The target is a linear thermal expansion coefficient at 300 K of 6.6 ×10⁻⁶/K, within 0.4 ×10⁻⁶/K. There are 14 crystals of space group Cmcm to choose from. Candidates are calculated one by one, using PET-OMAD-S in UPET 0.3.1. We start from known values. Earlier calculations give the Debye temperature of all candidates, listed here.

| candidate | elastic Debye temperature (K) |
|---|---|
| YSi | 433 |
| ZrSi2 | 561 |
| HfPt | 243 |
| CaSi | 472 |
| HfSi2 | 436 |
| SrSn | 203 |
| VGaO4 | 528 |
| TiSi2 | 669 |
| VAlB | 874 |
| HfAl | 372 |
| SrPd | 201 |
| NbB | 685 |
| YGe | 348 |
| BaSn | 144 |

Earlier results for crystals of space group Cmcm show a trend. Those with a higher Debye temperature mostly have a smaller linear thermal expansion coefficient at 300 K. This guides the choice.

The first candidate is HfSi2. Its linear thermal expansion coefficient at 300 K comes out at 8.8 ×10⁻⁶/K. That is too high. So the next crystal should have a higher Debye temperature. The choice is VGaO4, with a Debye temperature of 528 K. It gives 10.6 ×10⁻⁶/K. The result for VGaO4 moved away from the target. This goes against the rule of thumb. So the Debye temperature is not all that counts. The search goes on. To bring the value down, I go to a crystal with a higher Debye temperature: NbB (685 K). It gives 6.3 ×10⁻⁶/K. That is close enough to 6.6 ×10⁻⁶/K. So this crystal is the answer. It took three runs.